We want to find the pressure at which the volume per atom of Li3VO4 (Pmn2_1) reaches 8.8 Å³, within 0.1 Å³. To answer this, we run PBEsol calculations in VASP 6.6.1. Only the following settings can be computed: 0, 3, 6 and 12 GPa.

The first run, at 0 GPa, gives 10.5 Å³.

We know that pressure lowers the volume per atom. With the current value too high, this points to 6 GPa as the next setting, and the run there gives 9.7 Å³.

Fitting a straight line to the last two points, we expect the target at roughly 12.7 GPa. The closest available choice, 12 GPa, yields 8.8 Å³.

The result is within the tolerance of the target value, so no further runs are needed. In total the search took three runs.